We search 9 crystals with the half-Heusler structure for a band gap of 0.43 eV, within 0.02 eV, calculating one candidate at a time with vdW-DF-cx in SIESTA.

The following table gives the formation energy of every candidate, as found in earlier calculations.

| candidate | formation energy (eV/atom) |
|---|---|
| VCoSi | −0.575 |
| HfNiGe | −0.755 |
| HfNiSn | −0.627 |
| ScPdP | −1.069 |
| LiMgAl | 0.238 |
| LiInGe | −0.251 |
| ScPdSb | −1.022 |
| ScPdAs | −1.047 |
| LiGaGe | −0.287 |

Since earlier results for crystals with the half-Heusler structure show that a higher formation energy mostly comes with a smaller band gap, we choose the next candidate with this in mind.

The search starts with ScPdP, for which the result is 0.58 eV.

The result is too high, so we pick HfNiSn, which has a higher formation energy of −0.627 eV/atom. Its calculation gives 0.44 eV.

We have therefore found the crystal in question and can stop here.